Out of 11 crystals that contain magnesium, the goal is one with an elastic constant C12 of 94.4 GPa, within 4.0 GPa. Candidates are calculated one after another with PBEsol in the unnamed plane-wave code.

Previous calculations have already provided the volume per atom of all candidates, as shown here:

\begin{tabular}{lr}
\hline
candidate & volume per atom (Å³) \\
\hline
MgCr2Se4 (spinel) & 21.32 \\
MgGeS3 (R-3) & 18.82 \\
Mg4Zn3CdTe8 (R3m) & 31.35 \\
Mg2Zn5Te6S (R3m) & 28.03 \\
MgGeN2 (P3m1) & 11.98 \\
MgTiCo6C2 (P4/mmm) & 10.26 \\
Mg2HfSiO6 (R3) & 9.96 \\
MgHgO2 (R-3m) & 13.29 \\
MgGeAsN (P3m1) & 17.89 \\
MgZrAl2O6 (P4/mmm) & 9.50 \\
MgTiO3 (R-3) & 10.20 \\
\hline
\end{tabular}

Looking at earlier results for crystals that contain magnesium, the ones with a larger volume per atom mostly show a lower elastic constant C12, so the volume per atom serves as a guide in the choice. For Mg4Zn3CdTe8, the first one tried, the elastic constant C12 is 30.1 GPa. The result is below the target, so I moved to a crystal with a smaller volume per atom, namely MgGeS3 (18.82 Å³). That gives 63.7 GPa. To bring the value up, the next candidate needs a smaller volume per atom. That is MgGeN2, with 11.98 Å³, which gives 96.9 GPa. So this crystal is the one, found after three runs.